The aim of this series of runs is to find the share of Ge replaced by Sn at which the band gap of SiGe3O8 (C2/m) reaches 1.114 eV, within 0.040 eV. Each run is a WC calculation in SIESTA. The settings available for runs are 0, 33.3, 66.7 and 100 %, and each run uses exactly one of them.

A first calculation at 0 % returns 1.656 eV.

The search began at one end of the settings, where the result turned out too high. Only one direction was left open after that, and the following run, at 33.3 %, gave 1.227 eV.

Moving in the same direction as before, since the previous step fell short, the next run at 66.7 % yields 1.012 eV.

No available setting gives a result within the tolerance of the target. The two neighbouring settings 33.3 % and 66.7 % bracket 1.114 eV, and the closer of them, 66.7 %, gives 1.012 eV. A straight line between their results would reach the target at about 51 %.